Calculations with PBE in the unnamed code are carried out on 11 films that contain magnesium, one at a time, to find one with a band gap of 1.301 eV, within 0.100 eV.

The following table gives the mean nearest-neighbour distance of each candidate, taken from previous calculations.

\begin{tabular}{lrrr}
\hline
candidate & crystal structure & film & mean nearest-neighbour distance (Å) \\
\hline
Mg6Te2SeS3(10-10) & P31m & 12.8 Å & 2.5001 \\
MgIn3Ag2(10-10) & – & 10 Å, Ag at the surface & 2.8461 \\
MgTiTlAg(110) & F-43m & 4.8 Å & 2.8017 \\
MgHgS2(110) & P4/mmm & 13.6 Å & 2.6514 \\
MgZn4O5(10-10) & – & 14 Å, Mg at the surface & 1.9564 \\
Mg2Sn2As3(11-20) & R3m & 10.1 Å & 2.6554 \\
MgZn3Se2S2(11-20) & P3m1 & 6.0 Å & 2.3671 \\
MgSe(110) & rock salt & 7.8 Å & 2.5845 \\
MgTiO3(11-20) & R-3 & 7.6 Å & 1.8883 \\
MgZr3Hf2(11-20) & – & 10 Å, Mg at the surface & 3.0835 \\
MgGeO3(0001) & R-3 & 13.9 Å & 1.9168 \\
\hline
\end{tabular}

For films that contain magnesium, previous results indicate that the band gap is mostly smaller where the mean nearest-neighbour distance is larger. The next candidate is chosen on this basis. Starting with MgHgS2(110), the result obtained is 0.000 eV. As the result is too low, a candidate with a smaller mean nearest-neighbour distance is taken next. For Mg6Te2SeS3(10-10) (2.5001 Å), the calculation gives 2.549 eV. A straight line through the last two results places the target at a mean nearest-neighbour distance of about 2.5742 Å. Of the remaining candidates, MgSe(110) comes closest, at 2.5845 Å, and gives 1.320 eV. This crystal meets the criterion, and no further candidates need to be examined.